Which pressure gives the wanted lattice parameter a for Hg2Pb2SeS3 (P3m1)

Target: a lattice parameter a of 4.2083 Å for Hg2Pb2SeS3 (P3m1), within 0.0090 Å. The setting to vary is the pressure. All runs use PBEsol in VASP. Settings are fixed in advance. They are 0, 1.5, 3 and 4.5 GPa, and runs are possible at these only.

The opening run uses 0 GPa. It yields 4.2665 Å. The value so far is too high. It is known that pressure usually shortens the lattice parameters. The next setting is therefore 3 GPa. It gives 4.1484 Å. The last two runs suggest, on a straight line, a setting of about 1.5 GPa. The nearest available one is 1.5 GPa. At 1.5 GPa, the value is 4.2068 Å. The run at 1.5 GPa gives 4.2068 Å. That meets the target of 4.2083 Å. The search took three runs.